The aim was a volume per atom of 13.411 Å³ for Ba2HfTiO6 (Amm2), with a tolerance of 0.040 Å³, reached by varying the biaxial strain in the (001) plane. All runs were done in VASP 6.6.1 at the PBEsol level. Runs were available for -2, -1, 0, +1 and +2 %, and only for these.

At 0 %, the starting point, the result was 13.703 Å³.

It is known that stretching a crystal usually gives it more volume. With the value too high, -2 % was chosen next and gave 13.338 Å³.

The target was enclosed by the runs at -2 % and 0 %. The next run, at -1 %, lay between them and gave 13.515 Å³.

Between the neighbouring settings -2 % and -1 %, the results bracketed the target of 13.411 Å³, yet neither lay within the tolerance. The nearer of the two was -2 %, at 13.338 Å³. Interpolating in a straight line gave about -1.6 % for the target.